This search finds the biaxial strain in the (010) plane for which SiSn (Cm) reaches a mean nearest-neighbour distance of 2.4877 Å, with a tolerance of 0.0020 Å. Runs use PBEsol in GPAW. Calculations can be set up at -2, -1, 0, +1 and +2 % and at no other settings.

Starting at 0 % gives 2.5116 Å. The current value is too high, and stretching a crystal usually moves its atoms apart. The search therefore moves to -1 %. The result there is 2.4992 Å.

A straight line through the last two runs reaches the target near -1.9 %. The nearest available setting, -2 %, gives 2.4882 Å. That meets the target within the tolerance. The search stops here after three runs.